### Searching crystals of the Cu3Au type for a target Fermi velocity

Using VASP with optB88-vdW, we calculate the Fermi velocity of 15 crystals of the Cu3Au type, one at a time, looking for a value of 5.057 ×10⁵ m/s within 0.200 ×10⁵ m/s. The following table gives the volume per atom for each candidate, as found in earlier calculations.

| candidate | volume per atom (Å³) |
|---|---|
| TiAl3 | 15.706 |
| ScAl3 | 17.261 |
| TiNi3 | 11.666 |
| NiPt3 | 14.656 |
| YSn3 | 26.342 |
| Zr3Cu | 19.890 |
| Ta3Rh | 17.236 |
| Ni3Si | 10.792 |
| FeCu3 | 12.066 |
| HfIr3 | 15.652 |
| TiCu3 | 13.474 |
| AlPt3 | 15.136 |
| NbIr3 | 15.255 |
| TaIr3 | 15.200 |
| YPb3 | 29.035 |

Among crystals of the Cu3Au type, a larger volume per atom has mostly gone with a higher Fermi velocity in earlier results. This helps us decide which candidate to try. First, Ni3Si is calculated, giving a Fermi velocity of 1.451 ×10⁵ m/s. Since the value is too low, we try ScAl3, whose volume per atom is larger at 17.261 Å³. The result is 7.076 ×10⁵ m/s. From a straight line through the two most recent results, we need a volume per atom of about 14.939 Å³. AlPt3, with 15.136 Å³, is the closest of the remaining candidates and gives 3.784 ×10⁵ m/s. A linear estimate from the last two results suggests a volume per atom of about 15.958 Å³. Among those left, TiAl3 is nearest, with 15.706 Å³. Its result is 5.064 ×10⁵ m/s. The target of 5.057 ×10⁵ m/s is met within the tolerance, so this is the crystal we wanted.